# Finding the share of Si replaced by Ge that gives Si (diamond) the Young's modulus we want

The question here is at which share of Si replaced by Ge the Young's modulus of Si (diamond) reaches 128.43 GPa, within 2.00 GPa. We'll answer it with PET-MAD-S 1.6 calculations in UPET. The runs are limited to 0, 25, 62.5, 87.5 and 100 %, with nothing in between.

At 100 %, the result is 89.74 GPa. Too low on the first try, and that was at the end of the range, so there is nothing further in that direction. We go to 62.5 %, which comes out at 112.35 GPa. From a straight line through the last two runs, the target should be around 36 %. We run at 25 %, the nearest available setting, and get 129.52 GPa. That lands inside the tolerance around the target of 128.43 GPa, so we stop.